### Search over biaxial strain in the (001) plane for a target mean nearest-neighbour distance of W2MoSi6 (C222)

At which biaxial strain in the (001) plane does the mean nearest-neighbour distance of W2MoSi6 (C222) reach 2.546 Å, within 0.002 Å? CHGNet 0.3.0 calculations in the chgnet package answer this. You can run the calculation at 0, +1, +2 and +3 %, but at no other setting.

We start at 0 % and obtain 2.561 Å. Since the first run, at an extreme setting, came out too high, the search can only move in one direction. +2 % is next and yields 2.531 Å. From a straight line through the last two points, the target lies at about +1.0 %. At +1 %, the nearest available setting, the run gives 2.545 Å. That meets the target 2.546 Å within the tolerance. Search complete after three runs.